Our question: at what biaxial strain in the (001) plane does the volume per atom of WMoO6 (Amm2) reach 14.556 Å³, within 0.030 Å³? We answer it with revPBE calculations in SIESTA. We can only run the calculation at a fixed set of settings. These are -2, -1, 0, +1 and +2 %.

We start at -1 %. The result is 14.677 Å³. Physics tells us that stretching a crystal usually gives it more volume. The value is too high, so we step to -2 %. The result is 14.560 Å³. The result lies within the tolerance. The search is over after two runs.